The aim is to find the biaxial strain in the (001) plane at which the density of SiO2 (rutile) reaches 4.29 g/cm³, within 0.01 g/cm³, using PET-OMAD-S+D3(BJ) calculations in UPET 0.3.1. We can run the calculations at 0, +0.8, +1.6 and +2.4 %, and at no other settings.

Starting at +1.6 %, the calculation gives 4.18 g/cm³.
So far the result is too low. It is known that stretching a crystal usually lowers its density. Following this, the search moves to +0.8 % and obtains 4.24 g/cm³.
From the last two runs, a straight line puts the target at about +0.13 %. Closest to that is 0 %, with a result of 4.29 g/cm³.
With this result inside the tolerance, no further runs are needed.